# Which of the point defects in crystals that contain oxygen meets the change in volume per atom requirement

Among 15 point defects in crystals that contain oxygen, we look for one whose change in volume per atom equals 4.045 % within 0.100 %. The unnamed code calculates the change in volume per atom at the PBEsol level for one candidate at a time.

We already know the distance to the site's neighbours of each candidate from earlier calculations, listed here.

```json
[
  {"candidate": "Sr3V2O8", "crystal structure": "R-3m", "defect": "P-doped, cell of 52 atoms", "mean distance to neighbours (Å)": 2.212},
  {"candidate": "InCu3O2", "crystal structure": "R-3m", "defect": "16.7% Pb", "mean distance to neighbours (Å)": 2.760},
  {"candidate": "Sr2ZnCu2S2O2", "crystal structure": "I4/mmm", "defect": "25% Cl", "mean distance to neighbours (Å)": 2.909},
  {"candidate": "TiSnPb2O6", "crystal structure": "P4mm", "defect": "Y-doped, cell of 40 atoms", "mean distance to neighbours (Å)": 2.231},
  {"candidate": "Y2O3", "crystal structure": "Ia-3", "defect": "Si-doped, cell of 40 atoms", "mean distance to neighbours (Å)": 2.502},
  {"candidate": "ZnCoPt2O4", "crystal structure": "P2/m", "defect": "P-doped, cell of 32 atoms", "mean distance to neighbours (Å)": 2.169},
  {"candidate": "KNbO3", "crystal structure": "P4mm", "defect": "Hf-doped, cell of 30 atoms", "mean distance to neighbours (Å)": 2.075},
  {"candidate": "ZrSiO4", "crystal structure": "I4_1/amd", "defect": "Lu-doped, cell of 48 atoms", "mean distance to neighbours (Å)": 2.274},
  {"candidate": "AlInO3", "crystal structure": "R32", "defect": "Cl-doped, cell of 40 atoms", "mean distance to neighbours (Å)": 2.356},
  {"candidate": "CaGe2O5", "crystal structure": "Pbam", "defect": "In-doped, cell of 32 atoms", "mean distance to neighbours (Å)": 2.105},
  {"candidate": "ZrTi3O8", "crystal structure": "P2", "defect": "N-doped, cell of 24 atoms", "mean distance to neighbours (Å)": 2.030},
  {"candidate": "Ba3ZrHf2O9", "crystal structure": "P4/mmm", "defect": "Bi-doped, cell of 30 atoms", "mean distance to neighbours (Å)": 2.216},
  {"candidate": "MgBi2O6", "crystal structure": "P4_2/mnm", "defect": "Cl-doped, cell of 36 atoms", "mean distance to neighbours (Å)": 2.484},
  {"candidate": "WO3", "crystal structure": "P4/ncc", "defect": "Rh-doped, cell of 32 atoms", "mean distance to neighbours (Å)": 1.880},
  {"candidate": "Al2O3", "crystal structure": "R-3c", "defect": "Ru-doped, cell of 70 atoms", "mean distance to neighbours (Å)": 2.023}
]
```

Within point defects in crystals that contain oxygen, a larger distance to the site's neighbours mostly means a larger change in volume per atom, as earlier results show. This trend steers the selection.

1. Starting with Bi-doped Ba3ZrHf2O9, we obtain 2.023 %.
2. Too low. The next choice is Cl-doped MgBi2O6, with a larger distance to the site's neighbours of 2.484 Å, and it returns 3.984 %.

The result lies within the tolerance, so this is the crystal we look for, found after two runs.